### Identifying a crystal with a given band gap among crystals that contain yttrium

Objective: one of 10 crystals that contain yttrium with a band gap of 1.3 eV, to within 0.2 eV. Method: PBEsol in ABINIT, one candidate per run.

The following table lists the known mean atomic mass of each candidate.

```
candidate  structure  mean atomic mass (u)
YMg        CsCl type                    57
YAs        rock salt                    82
YGa2BN4           Pm                    37
YAlGa2N4          Pm                    39
YAlGa2P4          Pm                    47
LaYO3           P3m1                    55
YAlGa2As4         Pm                    69
YAlO3           Imma                    33
LaYAl2O6       I-42m                    38
YScO3           P3m1                    36
```

For crystals that contain yttrium, a smaller band gap is mostly found together with a higher mean atomic mass, according to earlier results. Candidates are chosen accordingly.

The first calculation, for YScO3, yields 3.7 eV. The next candidate, YMg, has a higher mean atomic mass of 57 u, chosen because the last result was too high. Its result is 0.0 eV. Assuming a straight line through the last two results, the target lies at a mean atomic mass of about 50 u. YAlGa2P4 (47 u) is closest and yields 0.8 eV. A straight line through the last two results places the target at a mean atomic mass of about 41 u. The closest remaining candidate is YAlGa2N4 (39 u), which gives 1.3 eV. As this result lies within tolerance of the target value, this crystal is the one sought.